Candidates among crystals of the CdI2 type for a wanted minimum optical phonon frequency

The target was a minimum optical phonon frequency of 141.0 cm⁻¹, within 8.0 cm⁻¹. The candidates were 15 crystals of the CdI2 type. I calculated one at a time, with PBE+D3(BJ) in GPAW 26.7.0. Below is what earlier calculations give for the mean nearest-neighbour distance of each candidate.

| candidate | mean nearest-neighbour distance (Å) |
|---|---|
| VTe2 | 2.67 |
| RhTe2 | 2.65 |
| TiSe2 | 2.54 |
| VSe2 | 2.47 |
| SnS2 | 2.58 |
| ZrTe2 | 2.88 |
| HfTe2 | 2.87 |
| SnSe2 | 2.73 |
| PtO2 | 2.04 |
| PtS2 | 2.40 |
| TaS2 | 2.47 |
| VS2 | 2.34 |
| NbSe2 | 2.59 |
| SnTe2 | 3.03 |
| IrS2 | 2.36 |

Earlier results for crystals of the CdI2 type show that those with a larger mean nearest-neighbour distance mostly have a lower minimum optical phonon frequency. I used that to pick the next candidate.

I started with IrS2, which gave 217.4 cm⁻¹.

The value was too high, so the next candidate needed a larger mean nearest-neighbour distance. TiSe2 has 2.54 Å. Its result was 140.5 cm⁻¹.

This one fits, so I stopped here.